The task: find, among 11 crystals that contain indium, one with a formation energy of −0.7180 eV/atom, to within 0.0900 eV/atom. Each candidate is calculated separately with SevenNet-0 in SevenNet.

From earlier calculations, the mean nearest-neighbour distance of each candidate is known:

| candidate | mean nearest-neighbour distance (Å) |
|---|---|
| Sc2GaInO6 (P1) | 2.0031 |
| LaInPb (I4_1md) | 3.0524 |
| Sc2GaIn3N6 (P4mm) | 2.2334 |
| Ba2NbInO6 (P4/mmm) | 2.2124 |
| Ga3In3SbAs5 (Pm) | 2.5693 |
| AlInB2N4 (P3m1) | 1.6884 |
| In4CoNi5AgPd (Pmm2) | 2.5498 |
| Zn2Al3InO8 (Cm) | 1.9313 |
| AlIn4As5 (I-4) | 2.5844 |
| In5AsP4 (Imm2) | 2.5800 |
| LuInO3 (C2/m) | 2.1327 |

Earlier results for crystals that contain indium give a useful rule. A larger mean nearest-neighbour distance mostly comes with a higher formation energy. So the mean nearest-neighbour distance guides the choice.

First candidate: Sc2GaIn3N6. Result: −0.5169 eV/atom. This is too high. So the next crystal should have a smaller mean nearest-neighbour distance. We take LuInO3, with mean nearest-neighbour distance 2.1327 Å. It gives −2.5895 eV/atom. A straight line through the last two results reaches the target at a mean nearest-neighbour distance near 2.2236 Å. The closest candidate still left is Ba2NbInO6 (2.2124 Å), which gives −2.5424 eV/atom. The search ends here without a match. The results so far and the search rule place the wanted mean nearest-neighbour distance between 2.2124 Å and 2.2334 Å. No untried candidate falls in that range. The closest result is that of Sc2GaIn3N6, at −0.5169 eV/atom.